To find a crystal with a volume per atom of 11.916 Å³, within 0.200 Å³, among 13 crystals that contain hafnium, we calculate the volume per atom of the candidates one by one, with PBEsol in Quantum ESPRESSO 7.5. The table below lists the known mean atomic mass of each candidate.

```
candidate,structure,mean atomic mass (u)
BaSrHf2Pt4Bi4,R3m,183.2
Hf2TiVO8,P-1,48.6
Hf4Zn3SnO12,Im-3,61.0
Hf2SiGeS2,P-4m2,87.0
KLaHf2O6,Fm-3m,63.1
Sr2HfTiO6,P4/mmm,49.8
Zr2HfTiO8,Imm2,44.7
HfMoN2,P-3m1,75.6
Hf6CN5,C2/m,96.1
HfTiSiGeO8,I-4m2,37.9
Sr2HfSnO6,P4/mmm,56.8
ZrHfTi2O8,P-1,41.1
NaHf2BiO6,Fm-3m,68.5
```

For crystals that contain hafnium, earlier results suggest that where the mean atomic mass is higher, the volume per atom is mostly larger as well. That points us toward the next candidate. The first candidate is HfTiSiGeO8, and its volume per atom comes out as 10.603 Å³. Since the value is too low, we pick a candidate with a higher mean atomic mass. That is Sr2HfTiO6, at 49.8 u, which yields 12.721 Å³. If we draw a straight line through the last two results, the target falls at a mean atomic mass of roughly 45.3 u. The closest candidate left is Zr2HfTiO8, at 44.7 u, which yields 11.986 Å³. This crystal satisfies the requirement, and we can stop after three runs.